Biaxial strain in the (10-10) plane required for a given strain normal to the plane in CuH (wurtzite)

The biaxial strain in the (10-10) plane giving a strain normal to the plane of -2.32 % ± 0.20 % for CuH (wurtzite) is sought. Runs are made with PBE in SIESTA. Calculations can be carried out at -2, -1, +1 and +2 % and at no other settings.

A first run at +1 % gives -1.24 %.

Result so far: too high. It is known that a crystal that is stretched in a plane usually gets thinner across it. Accordingly, +2 % was run next and gave -2.24 %. Result accepted: +2 % gives -2.24 %, after two runs in all.